Among 11 crystals that contain aluminium, we looked for one with a Young's modulus of 70.46 GPa, within 7.00 GPa. The Young's modulus was calculated with SevenNet-0 in SevenNet, candidate by candidate. The formation energy of every candidate was already known from earlier calculations. Here they are.

\begin{tabular}{lrr}
\hline
candidate & structure & formation energy (eV/atom) \\
\hline
SrZrAl2O6 & P4/mmm & -2.94 \\
Al3InSb2P2 & R3m & -0.28 \\
Al4Ga2As4PN & C222 & -0.47 \\
YScAl2As4 & I4/mmm & -0.76 \\
Lu2AlGaO6 & C2/m & -2.97 \\
AlN & zinc blende & -1.44 \\
Al2CoPt & P4/mmm & -0.81 \\
AlInO3 & R3c & -2.25 \\
Al2Ga4AsN5 & P3m1 & -0.64 \\
AlGaO3 & R3 & -2.39 \\
Ti3TaAl6Ni2 & P2/m & -0.51 \\
\hline
\end{tabular}

The choice followed earlier results for crystals that contain aluminium. In these, the Young's modulus was mostly lower where the formation energy was higher. The first candidate was Al3InSb2P2. Its Young's modulus came out as 54.66 GPa. The value fell short, so we moved to a lower formation energy. Al4Ga2As4PN, at -0.47 eV/atom, gave 72.46 GPa. The target was met by Al4Ga2As4PN, at 72.46 GPa. That took two runs in all.